### Selecting from crystals of four elements by Young's modulus

Among 9 crystals of four elements, we look for one with a Young's modulus of 70 GPa within 6 GPa, calculating candidates one at a time with SevenNet-0 in SevenNet 0.13.0. The table lists the formation energy of each candidate from previous calculations.

| candidate | structure | formation energy (eV/atom) |
|---|---|---|
| Al2In2SbAs3 | R3m | -0.28 |
| YTaGe2O8 | I-4 | -2.42 |
| LuY2Bi3O9 | P31m | -2.36 |
| Ti4Fe2CN | P-3m1 | -0.70 |
| GeSn3TeS7 | R3m | -0.31 |
| ZrAl2PbO6 | P4/mmm | -2.52 |
| Sn2Te2SeS | C2/m | -0.25 |
| Mg3Zn4CdO8 | Pm | -1.86 |
| NaNiCuS2 | P3m1 | -0.53 |

Previous results for crystals of four elements link a higher formation energy mostly to a lower Young's modulus, and the choice is based on this.

For the first candidate, Ti4Fe2CN, the Young's modulus is 177 GPa. Too high. The next candidate has a higher formation energy: Sn2Te2SeS, at -0.25 eV/atom, gives 21 GPa. The straight line through the last two results reaches the target near a formation energy of -0.39 eV/atom. The nearest candidate left is GeSn3TeS7 (-0.31 eV/atom), with 42 GPa. Being too low, the result calls for a lower formation energy. NaNiCuS2, with -0.53 eV/atom, gives 43 GPa. Based on the results so far and the search rule, the wanted crystal should have a formation energy between -0.70 eV/atom and -0.53 eV/atom, but none of the untried candidates falls in this range. The closest result was that of NaNiCuS2, 43 GPa.